### Which biaxial strain in the (0001) plane gives HgZnTe2 (R3m) the maximum zone-centre phonon frequency without LO shift we want?

I want the maximum zone-centre phonon frequency without LO shift of HgZnTe2 (R3m) to come to 259 cm⁻¹, within 1 cm⁻¹, and I search for the biaxial strain in the (0001) plane that achieves this with Stillinger-Weber calculations in LAMMPS. Runs are available at -1.2, 0, +1.2 and +2.4 % and at no other setting.

I begin with 0 %, which yields 266 cm⁻¹. Since the result is too high and one run shows no direction, I add a run at −1.2 %. It gives 268 cm⁻¹. Since the last step went the wrong way, I go to the other side, to +1.2 %, and obtain 263 cm⁻¹. By a straight line through the two most recent points, the target lies at about +3.1 %. At +2.4 %, the closest setting I can use, I get 260 cm⁻¹. This is close enough. The answer is +2.4 %, with 260 cm⁻¹.